Calculations with LDA in CP2K were used to determine the strain along [1-100] under uniaxial stress at which the uniaxial stress of CdSnS3 (R3m) reaches -2.220 GPa, within 0.200 GPa. No settings other than -3, -1.5, +1.5 and +3 % were considered in the calculations.

The first run, at +1.5 %, gives 1.075 GPa. The next run used -1.5 %, which gave -1.091 GPa. This setting was chosen on the side indicated by physics, since more stretching needs more tensile stress and the preceding value was too high. A linear estimate through the last two results gives about -3.1 %. The closest available setting, -3 %, is used next and yields -2.179 GPa. The target -2.220 GPa is thereby reached within the tolerance, and no further runs were made.